Selecting a crystal with a set formation energy from crystals of space group P2/c

Goal: a formation energy of -2.132 eV/atom, within 0.100 eV/atom, among 12 crystals of space group P2/c. One candidate per run, calculated with PBEsol in the unnamed plane-wave code. Each candidate is listed with its known mean atomic mass:

```
candidate,mean atomic mass (u)
NiWO4,51.1
NbFeO4,35.5
CuAuPd,122.3
NbTlO4,60.2
MgWSe4,87.3
Mg2ZnPb2,105.7
CuWO4,51.9
LaTaO4,64.0
NbMnO4,35.3
NaInW2O8,52.8
LaNbO4,49.3
Mg2ZnSn2,70.3
```

Within crystals of space group P2/c, candidates with a higher mean atomic mass have mostly shown a higher formation energy in earlier results, which directs the selection.

Run 1: NiWO4, giving -1.709 eV/atom. The result lies above the target, so the search moves to a lower mean atomic mass. NbFeO4, at 35.5 u, gives -2.080 eV/atom. The target is met by NbFeO4 with -2.080 eV/atom, after two runs.